Among 10 crystals with the zinc-blende structure, we look for one with a band gap of 0.84 eV, to within 0.06 eV. Each candidate is calculated in turn with revPBE, using GPAW. Before these calculations, the structures had been relaxed with a different method, PBEsol.

For every candidate we already have the mean atomic mass, and the table gives it.

| candidate | mean atomic mass (u) |
|---|---|
| GeSn | 95.7 |
| GaSb | 95.7 |
| ZnSe | 72.2 |
| InP | 72.9 |
| InSb | 118.3 |
| CdSe | 95.7 |
| InAs | 94.9 |
| FeSi | 42.0 |
| LuS | 103.5 |
| AlN | 20.5 |

We are guided by earlier results for crystals with the zinc-blende structure, in which those with a higher mean atomic mass mostly show a smaller band gap.

The first candidate is CdSe, and its band gap comes out as 0.74 eV. Since the value is too low, we pick a candidate with a lower mean atomic mass. That is InAs, at 94.9 u, which yields 0.00 eV. The result for InAs moved away from the target, against the rule of thumb, so the mean atomic mass is not all that counts. We continue with the search. We are below the target, so we move to a lower mean atomic mass and take InP (72.9 u). The result is 0.82 eV. With this crystal the target of 0.84 eV is met, and the search ends after three runs.